The goal is to find, among 13 crystals that contain arsenic, one with a density of 4.0 g/cm³ to within 0.2 g/cm³. We compute the density candidate by candidate, using PET-MAD-S 1.6 in UPET.

The table gives the mean atomic mass for all the candidates, known beforehand.

```
candidate,mean atomic mass (u)
AlGa4Sb4As (Cm),86.78
In3SbAs2 (P3m1),102.68
Al7AsP6 (Cm),32.12
GaIn2SbAs2 (Imm2),95.16
Ga2InSbAs2 (Imm2),87.64
Al2SbAs2P (Cm),59.42
CdSn2As2 (R-3m),99.93
MgPbAsP (R3m),84.35
TaAs (I4_1md),127.94
ZnSiSbAs (I2_12_12_1),72.54
In2AsN (R3m),79.64
Si3As4 (P31c),54.85
TaNbAs2 (Pc),105.92
```

So for crystals that contain arsenic, earlier results say the mean atomic mass and the density mostly rise together. A higher mean atomic mass tends to mean a higher density, and we pick on that basis.

We start with TaAs, whose density comes out as 12.3 g/cm³. That is too high, so a crystal with a lower mean atomic mass comes next: Si3As4, with a mean atomic mass of 54.85 u. It gives 3.9 g/cm³. So this is the crystal we were looking for.